InBiS3 (R3m): the share of S replaced by Te that gives a chosen density

This section asks which share of S replaced by Te gives InBiS3 (R3m) a density of 5.8 g/cm³, within 0.1 g/cm³, and answers it with r2SCAN+D3(BJ) calculations in VASP 6.6.1. Calculations can be done at 0, 33.3, 50, 83.3 and 100 % and at no other setting.

The search begins at 33.3 %, with a result of 6.3 g/cm³.
The result exceeds the target, and a single run gives no direction. A second run at 83.3 % yields 6.9 g/cm³.
The last step went the wrong way, so the next run is at 0 %, on the other side. It gives 5.8 g/cm³.
This is within the tolerance, and the search ends.